Here it is shown how one of 12 films with (11-20) faces can be found with a surface energy within 0.10 J/m² of 1.92 J/m². Each calculation is made with PET-MAD-S 1.6 in UPET and covers a single candidate.

Before the search is started, the known values of mean nearest-neighbour distance for the candidates are listed, taken from earlier calculations.

\begin{tabular}{lrrr}
\hline
candidate & crystal structure & film & mean nearest-neighbour distance (Å) \\
\hline
Al2SbP(11-20) & P3m1 & 6.1 Å & 2.4112 \\
MgPb(11-20) & R-3m & 8.9 Å & 3.0146 \\
SrZrPI(11-20) & R3m & 6.0 Å & 2.7777 \\
Zn3Te2Se(11-20) & P3m1 & 4.2 Å & 2.4795 \\
ZnSiN2(11-20) & P3m1 & 9.2 Å & 1.7558 \\
SrSnSe2(11-20) & R-3m & 6.6 Å & 2.9689 \\
HfSiC2(11-20) & R3m & 4.9 Å & 1.9112 \\
WMoC2(11-20) & P-6m2 & 8.7 Å & 2.1166 \\
HfNb2VC4(11-20) & R3m & 7.9 Å & 2.1122 \\
CdSnBiSb(11-20) & R3m & 7.0 Å & 2.8307 \\
TiAlMoC(11-20) & P-3m1 & 4.5 Å & 2.1998 \\
SiGe2Pb(11-20) & R3m & 4.2 Å & 2.4465 \\
\hline
\end{tabular}

Among films with (11-20) faces, a larger mean nearest-neighbour distance has mostly been found together with a lower surface energy in earlier results. The search is guided by this rule. First, Zn3Te2Se(11-20) is calculated, and a value of 0.29 J/m² is found. This result is too low, so a crystal with a smaller mean nearest-neighbour distance is chosen next: HfSiC2(11-20), whose mean nearest-neighbour distance is 1.9112 Å. It gives 1.87 J/m². This result lies within the tolerance, and the search among the crystals is stopped here after two runs.